Calculations with LDA in GPAW 26.7.0 are used to find, among 11 crystals of space group I-4m2, one whose band gap is 0.808 eV within 0.070 eV. Candidates are taken one at a time. Before these calculations, the crystal structures were relaxed with r2SCAN.

Each candidate is listed below together with its mean atomic mass, which is already known.

| candidate | mean atomic mass (u) |
|---|---|
| In3Sb2As | 110 |
| TlAuSe2 | 140 |
| HfSnS4 | 71 |
| NbInO4 | 45 |
| NbAlO4 | 31 |
| AlIn2As2P | 73 |
| Al3AsN2 | 31 |
| In3SbAs2 | 103 |
| Al2InSb3 | 89 |
| In3AsP2 | 80 |
| Si2Sn | 58 |

Among crystals of space group I-4m2, a higher mean atomic mass has mostly gone with a smaller band gap in earlier results, and the choice of candidates is guided by this.

1. The first calculation, for TlAuSe2, yields 0.000 eV.
2. Since the result falls short of the target, In3SbAs2 is chosen next for its lower mean atomic mass of 103 u. Its value is 0.000 eV.
3. The result is below the target, which points to a crystal with a lower mean atomic mass. HfSnS4, whose mean atomic mass is 71 u, gives 0.762 eV.

This is the crystal sought, as its value is close enough to 0.808 eV.